# Search over biaxial strain in the (010) plane for a chosen density of PdSi (Pnma)

Target: a density of 7.59 g/cm³ for PdSi (Pnma), within 0.01 g/cm³. Calculations with PBEsol in VASP 6.6.1 search over biaxial strain in the (010) plane. Runs can be made at 0, +1.5, +3 and +4.5 % and at no other settings.

Run one: 0 %, with 7.68 g/cm³. Because stretching a crystal usually lowers its density, a value that is too high points to +1.5 %. That setting gives 7.65 g/cm³. A linear estimate from the last two runs puts the target near +4.5 %. The closest setting, +4.5 %, yields 7.59 g/cm³. This is within tolerance of the target, 7.59 g/cm³, and the search ends after three runs.